Choosing the strain along [001] under uniaxial stress that gives La2LuAlO6 (C2/m) its target density

Problem: at which strain along [001] under uniaxial stress does the density of La2LuAlO6 (C2/m) reach 7.774 g/cm³, to within 0.004 g/cm³? This is answered by calculations with LDA in VASP. Only -1.6, -0.8, 0, +0.8 and +1.6 % may be used as settings for the runs.

Starting at 0 %, the calculation gives 7.785 g/cm³.

So far the result is too high, and stretching a crystal usually lowers its density. This points to +0.8 %, where we obtain 7.765 g/cm³.

So no available setting reaches 7.774 g/cm³ within the tolerance: 0 % and +0.8 % are neighbours whose results lie on either side of it. We settle on +0.8 %, the closer of the two, with 7.765 g/cm³. By linear interpolation the target corresponds to about +0.44 %.